**Screening of crystals that contain silicon for shear modulus**

Which of 10 crystals that contain silicon has a shear modulus of 34.07 GPa, within 3.00 GPa? The shear modulus is calculated for one candidate at a time with PET-OMAD-S in UPET.

For each candidate, the volume per atom from earlier calculations is as follows.

| candidate | volume per atom (Å³) |
|---|---|
| Zr2SiGe (P2_1/m) | 17.80 |
| Zr2Si2SeS (P4mm) | 17.27 |
| TaSi2 (P6/mmm) | 14.48 |
| Si3Sn (P-4m2) | 23.19 |
| Ta3SiGe5 (C2) | 15.56 |
| CdSiAsP (I2_12_12_1) | 22.25 |
| Hf2SiC (Pmc2_1) | 13.88 |
| VSiGe (I4mm) | 13.35 |
| SiC (R-3m) | 10.86 |
| Si7Ge3 (Imm2) | 20.71 |

Among crystals that contain silicon, a larger volume per atom has mostly gone with a lower shear modulus in earlier results. The choice of candidates follows this rule.

For Zr2Si2SeS, the first candidate, the shear modulus comes out as 75.45 GPa.

The value is too high. Si7Ge3 is calculated next, because its volume per atom of 20.71 Å³ is larger. The result is 47.28 GPa.

A straight line through the last two results puts the target at a volume per atom of about 22.32 Å³. Of those left, CdSiAsP comes nearest (22.25 Å³) and gives 33.54 GPa.

This meets the target of 34.07 GPa within the tolerance, so the crystal is the one looked for.